## How the density of ScAlGa4In2Se12 (P1) responds to biaxial strain in the (010) plane

The target is a density of 5.416 g/cm³ for ScAlGa4In2Se12 (P1), with a tolerance of 0.004 g/cm³. The setting varied is the biaxial strain in the (010) plane. Each run uses PBEsol in the unnamed plane-wave code. Only the settings -1.5, -0.75, 0, +0.75 and +1.5 % were available for the runs.

A first calculation at 0 % returns 5.395 g/cm³. The value obtained so far is too low. Since stretching a crystal usually lowers its density, the search moves to -0.75 %. This run gives 5.414 g/cm³. The result falls within the tolerance. In total, the search took two runs.